Finding the pressure that gives Ca3WO6 (R-3) the wanted band gap

At which pressure does the band gap of Ca3WO6 (R-3) reach 6.115 eV, within 0.009 eV? We answered this with calculations using PBE0@PBE in GPAW. Before the calculations, the structures were relaxed with a different method, PBEsol. Calculations are available only at 0, 4, 8 and 16 GPa, so the answer is limited to these settings.

At 0 GPa, the starting point, the result is 5.942 eV. With the first run at an extreme setting giving too low a value, there was only one way to go, and 4 GPa was run next, giving 5.995 eV.

By a linear estimate from the last two results the target lies near 13.1 GPa, so the next run was at 16 GPa, the closest available, giving 6.116 eV. That is close enough to the target, 6.115 eV, and the search stops here after three runs.